Finding the biaxial strain in the (0001) plane that gives NbMoS4 (P-6m2) the wanted mean nearest-neighbour distance

This part concerns NbMoS4 (P-6m2). Using GFN1-xTB calculations in tblite, I search for the biaxial strain in the (0001) plane at which its mean nearest-neighbour distance is 2.4554 Å, give or take 0.0010 Å. For this question I am limited to the settings -1.2, 0, +1.2 and +2.4 %, and I cannot place runs between them.

At 0 % I get 2.4456 Å.

The value so far was too low. Since stretching a crystal usually moves its atoms apart, I moved to +1.2 %, on the side this points to, and obtained 2.4551 Å. This meets the target within the tolerance, so I concluded the search after two runs.